# Looking for the share of Al replaced by In that gives AlN (wurtzite) the wanted lattice parameter a

This search looks for the share of Al replaced by In that brings the lattice parameter a of AlN (wurtzite) to 3.46 Å (tolerance 0.02 Å). Calculations use PBE in VASP. The available settings are limited to 0, 25, 50, 75 and 100 %, and the answer must be sought among these.

Run 1 at 100 % gives 3.58 Å. Since the first run already used an extreme setting and its value was too high, the search can only move one way. 50 % is next and gives 3.34 Å. Drawing a straight line through the last two points puts the target near 75 %. So next is 75 %: 3.46 Å. That is within the tolerance, so the search stops here after three runs.